Which of 8 point defects in crystals that contain sulfur has a maximum gap near the Fermi level of 2.405 eV, within 0.060 eV? To answer this, HSE06+D3 calculations in VASP 6.6.1 were run for one candidate at a time. For reference, the candidates' distances to the site's neighbours from earlier calculations were as follows.

```
candidate  crystal structure                      defect  mean distance to neighbours (Å)
SnS2                  P6_3mc                    5.56% Se                            2.518
SiS2                    Ibam  Bi-doped, cell of 48 atoms                            2.633
P2S7                     P-1  Cl-doped, cell of 36 atoms                            2.624
Bi2Te2S                 R-3m  Si-doped, cell of 35 atoms                            2.966
Sb2AsS2                 C2/m  In-doped, cell of 30 atoms                            2.573
GaS                     R-3m                      25% Al                            2.355
Sb2S3                   Pnma  As-doped, cell of 40 atoms                            2.668
HgS                   P3_221                    16.7% Cd                            2.553
```

The search drew on earlier results for point defects in crystals that contain sulfur, in which a larger distance to the site's neighbours mostly coincided with a smaller maximum gap near the Fermi level.

First, In-doped Sb2AsS2 was calculated. Its maximum gap near the Fermi level came out as 1.018 eV.

Since the value fell short of the target, GaS with 25% Al was chosen for its smaller distance to the site's neighbours of 2.355 Å. Its result was 2.382 eV.

The match was found here, after two runs.